Using Quantum ESPRESSO with PBEsol, several runs were made to find the biaxial strain in the (001) plane at which B2PN (P-4m2) has a Poisson's ratio of 0.1583, allowing a difference of 0.0006. Only a fixed set of settings is available for the runs, namely -1.5, -1, -0.5 and 0 %.

At 0 %, the first calculation gives 0.1546.

Since the first result was too low and it came from the setting at the very end of the range, the search had to move in the only direction left. This led to −0.5 %, which gave 0.1585. This meets the target of 0.1583 within the tolerance, and the search ends.